**Finding the strain along [11-20] under uniaxial stress that gives Mg2GeSnO6 (R3) the wanted mean nearest-neighbour distance**

To find out at which strain along [11-20] under uniaxial stress the mean nearest-neighbour distance of Mg2GeSnO6 (R3) equals 1.9806 Å within 0.0004 Å, a series of PBE runs was made in VASP. We only have calculations at -1, 0, +1 and +2 %, so those are the settings to choose from.

At +1 %, the first result is 1.9791 Å. So far the result is too low. We know that stretching a crystal usually moves its atoms apart, so the search moves to +2 %. That run gives 1.9804 Å. This lands within the tolerance around the target of 1.9806 Å, so no further runs are needed.